**Which of the crystals of three elements has the wanted effective electron mass**

Which of 11 crystals of three elements has an effective electron mass of 0.55 mₑ, within 0.02 mₑ? The effective electron mass is calculated with PBE+D3(BJ) in CP2K 2026.2, one candidate at a time. Before these calculations, each structure was relaxed with PBE. Earlier calculations give the minimum direct gap of each candidate:

| candidate | minimum direct gap (eV) |
|---|---|
| SrCa2F6 (Immm) | 7.1 |
| MgCd4Se5 (R3m) | 0.7 |
| Cd4SeS3 (R3m) | 0.6 |
| SrMg2Sb2 (P-3m1) | 1.5 |
| Si5PbN8 (I-4) | 2.4 |
| CsK3Cl4 (R-3m) | 4.9 |
| GaIn4P5 (R3m) | 0.3 |
| Ga2CdO4 (spinel) | 1.7 |
| RbBiS2 (R-3m) | 1.7 |
| Ga3AlN4 (Pm) | 2.2 |
| LuGa3O6 (Cm) | 2.1 |

Earlier results for crystals of three elements suggest that a larger minimum direct gap usually comes with a larger effective electron mass. The search uses this.

1. SrMg2Sb2 comes first. Its effective electron mass is 0.29 mₑ.
2. Below the target. CsK3Cl4 has a larger minimum direct gap, 4.9 eV, and gives 0.44 mₑ.
3. The result falls short of the target, so a crystal with a larger minimum direct gap follows. SrCa2F6, with 7.1 eV, gives 0.54 mₑ.

A match. Search finished after three runs.